Band gap target across crystals that contain gallium

Which of 10 crystals that contain gallium has a band gap of 0.462 eV, within 0.100 eV? Candidates are calculated one by one with PBE in Quantum ESPRESSO. These calculations start from structures relaxed with PBEsol. Known mean atomic mass for each candidate:

```
candidate           mean atomic mass (u)
Ga2In5As6P (R3m)                   85.29
AlGa3P4 (P-43m)                    45.01
LuGa2InO6 (R3)                     52.52
AlGa3Se6 (R3)                      71.00
NbGaO4 (C2/m)                      37.77
Zr2GaAuO6 (Pmm2)                   54.51
GaIn3Sb4 (Amm2)                   112.65
GaInAs2 (P3m1)                     83.60
Al2Ga3InSb6 (P31m)                 92.38
GaP (zinc blende)                  50.35
```

For crystals that contain gallium, a higher mean atomic mass has mostly gone with a smaller band gap in earlier results. That trend steers the selection.

AlGa3P4 is run first and gives 1.608 eV. The result is above target, so Zr2GaAuO6, with a higher mean atomic mass of 54.51 u, is next. It gives 0.672 eV. This is too high, so a crystal with a higher mean atomic mass comes next: AlGa3Se6, whose mean atomic mass is 71.00 u. It gives 0.000 eV. After three runs, the search stops here. The trend in the results and the search rule place the wanted mean atomic mass between 54.51 u and 71.00 u, and no untried crystal has a value there. The nearest was Zr2GaAuO6's, at 0.672 eV.